The question addressed is which of 10 films that contain oxygen reaches an electron affinity of 2.77 eV, within 0.09 eV. The electron affinity is obtained candidate by candidate from AM05 calculations in SIESTA. All structures were first relaxed using PBEsol, and the present calculations were performed on these relaxed structures.

The candidates and their band gap, as known from earlier calculations, are given in the table below.

| candidate | crystal structure | film | band gap (eV) |
|---|---|---|---|
| Lu2Si2O7(110) | C2/m | 15.9 Å | 4.254 |
| ZrHfO4(100) | Cmmm | 6.8 Å | 3.949 |
| TaNO(001) | P2_1/c | 7.7 Å | 1.822 |
| ZrTiO4(001) | C2/m | 6.5 Å | 3.543 |
| ZrGeSO3(001) | – | 10 Å, S at the surface | 1.065 |
| HfTiO4(100) | P2_1 | 9.7 Å | 2.349 |
| InAgGe2O6(11-20) | R-3 | 10.4 Å | 1.266 |
| In2O3(0001) | R-3c | 7.3 Å | 1.738 |
| Al2O3(11-20) | R3m | 9.0 Å | 3.343 |
| Ga2O3(0001) | R-3c | 4.5 Å | 2.497 |

Among films that contain oxygen, a larger band gap has in earlier results mostly gone with a smaller electron affinity, and the selection is guided accordingly. The first calculation, for Lu2Si2O7(110), gives 2.23 eV. This is too low, so a crystal with a smaller band gap is taken next. The choice is ZrTiO4(001), with a band gap of 3.543 eV, and it gives 4.56 eV. A straight line through the last two results puts the target at a band gap of about 4.089 eV. Of the remaining candidates, ZrHfO4(100) comes closest, at 3.949 eV, and gives 3.19 eV. No untried candidate has a band gap between 3.949 eV and 4.254 eV, which is the range indicated by the results so far and by the rule guiding the search. The search is therefore closed after three runs. The closest result was 3.19 eV, for ZrHfO4(100).